**Searching crystals that contain scandium for a chosen Fermi velocity**

Which of 14 crystals that contain scandium has a Fermi velocity of 3.669 ×10⁵ m/s, within 0.100 ×10⁵ m/s? We calculate the Fermi velocity of one candidate at a time with SCAN in VASP 6.6.1. All calculations start from crystal structures that PBEsol has already relaxed. The search can draw on the mean atomic mass, known for all candidates and listed below.

| candidate | mean atomic mass (u) |
|---|---|
| ScZrTaV (Pmm2) | 92.0 |
| ScZrGa2 (Pmmm) | 68.9 |
| ScIn3 (Cu3Au type) | 97.4 |
| DyScTe2 (R-3m) | 115.7 |
| YScTe2 (R-3m) | 97.3 |
| ScNbGa2 (Pmmm) | 69.3 |
| ScVGa2 (Pmmm) | 58.8 |
| ScBi (rock salt) | 127.0 |
| Sc2ZnAl (P4/mmm) | 45.6 |
| ScTe (NiAs type) | 86.3 |
| ScCrGa2 (P4/mmm) | 59.1 |
| GdScTe2 (R-3m) | 114.4 |
| LuScTe2 (R-3m) | 118.8 |
| ScTaGa2 (Pmmm) | 91.3 |

For crystals that contain scandium, earlier results link the two properties: where the mean atomic mass is higher, the Fermi velocity is mostly higher too. That pattern steers the search. YScTe2 goes first, with a Fermi velocity of 5.739 ×10⁵ m/s. Since the value lies above the target, we choose ScVGa2 for its lower mean atomic mass, 58.8 u. Its result is 3.265 ×10⁵ m/s. A linear estimate places the target at a mean atomic mass of about 65.1 u. The candidate nearest to that is ScZrGa2, at 68.9 u, and it gives 3.691 ×10⁵ m/s. This crystal fits the target, and the search finishes after three runs.